The task is to find the pressure at which AlGaIn2S6 (P-6m2) has a minimum direct gap of 0.480 eV, to within 0.010 eV, using calculations with PBEsol in GPAW. For this task, the runs have been set up at 0, 1, 2 and 3 GPa and at no other settings.

As a starting point we take 0 GPa, and the result is 0.350 eV. Run one took an extreme setting and fell short. Settings on one side are all that is left. Trying 2 GPa gives 0.487 eV. The result is within the accepted tolerance, so we can stop.